Finding a crystal with a set density of states near the Fermi level among crystals that contain tantalum

Runs with r2SCAN in the unnamed code are used to find a crystal with a density of states near the Fermi level of 1.78 states/eV per atom, within 0.05 states/eV per atom. There are 12 crystals that contain tantalum to choose from, and they are calculated one at a time.

The table shows the volume per atom for each candidate. These values were obtained in earlier calculations.

\begin{tabular}{lrr}
\hline
candidate & structure & volume per atom (Å³) \\
\hline
Ta3Mo5 & Im-3m & 16.38 \\
Ba2TaSbO6 & P4/mmm & 15.11 \\
TiTaNb2 & Heusler & 17.75 \\
Ta2Pt3Ir3B2 & P4mm & 14.84 \\
Ba2TaBiO6 & P4/mmm & 15.84 \\
TiTaNb2C4 & P4/mmm & 10.96 \\
HfTa & P-3m1 & 20.17 \\
Ta5RuW4 & P4/mmm & 16.58 \\
TaAlCu2 & P4/mmm & 13.74 \\
TaSiC2 & R-3m & 9.76 \\
Ta2Nb3C5 & C2/m & 11.20 \\
ZrHf2TaN4 & I-4m2 & 11.44 \\
\hline
\end{tabular}

The choice of candidates is guided by earlier results. For crystals that contain tantalum, those with a larger volume per atom mostly have a higher density of states near the Fermi level.

A first calculation for Ta3Mo5 yields a density of states near the Fermi level of 0.48 states/eV per atom.

The target is higher than this. A larger volume per atom is needed. TiTaNb2, with 17.75 Å³, yields 1.79 states/eV per atom.

This value is close enough to the target. No further crystal is checked.